Calculations with r2SCAN in VASP are used to find the biaxial strain in the (0001) plane at which the band gap of CaCN2 (R-3m) equals 4.07 eV within 0.01 eV. Runs are restricted to -1, -0.5, 0, +0.5 and +1 %, and the search is confined to these settings.

Starting at 0 %, the result is 3.98 eV.

That lies below the target. To find the direction, a second run is made at +1 %, and it gives 3.90 eV.

The last two runs, joined by a straight line, point to about −1.13 %. At −1 %, the nearest available setting, the result is 4.08 eV.

Since the result is within the tolerance, the search ends.